## Finding the share of Al replaced by Y that gives Al2O3 (R-3c) a chosen formation energy

We seek the share of Al replaced by Y at which Al2O3 (R-3c) has a formation energy of -3.430 eV/atom, within 0.006 eV/atom. The calculations use PBEsol in Quantum ESPRESSO. The available settings are 0, 25, 50, 75 and 100 %. No others can be used.

The search begins at 50 %. This gives -3.414 eV/atom. This is too high. One run does not show which way to go. A second run at 100 % gives -3.631 eV/atom. The results at 50 % and 100 % bracket the target. We try 75 %, which lies in between. The value is -3.428 eV/atom. The target of -3.430 eV/atom is met within the tolerance. The search stops here.